Locating a specified refractive index among crystals that contain hafnium

Which of 13 crystals that contain hafnium has a refractive index of 2.825 within 0.020? Candidates are calculated one at a time with r2SCAN in the unnamed plane-wave code.

Candidate band gaps from earlier calculations are tabulated below.

\begin{tabular}{lrr}
\hline
candidate & structure & band gap (eV) \\
\hline
HfTiPb2O6 & I4mm & 2.641 \\
HfSi5N8 & R-3m & 2.446 \\
HfO2 & rutile & 4.532 \\
HfTiO4 & Cm & 3.523 \\
HfO2 & I4\_1/amd & 5.025 \\
Zr2HfTiO8 & I-42m & 3.910 \\
Hf3TiO8 & Immm & 3.024 \\
ZrHfO4 & I-4m2 & 4.637 \\
HfSn3O8 & C222 & 3.168 \\
ThHf2O6 & C2/m & 5.618 \\
Zr2HfTiO8 & Amm2 & 3.165 \\
Hf2SN2 & P6\_3/mmc & 1.210 \\
HfO2 & Pnma & 3.975 \\
\hline
\end{tabular}

Within crystals that contain hafnium, earlier results link a larger band gap to a lower refractive index in most cases. The selection relies on this. First run: HfO2 (rutile), giving 2.090. The result is below the target, so the next candidate has a smaller band gap: Hf2SN2, at 1.210 eV. It gives 2.815. This crystal is the one sought. The search is complete.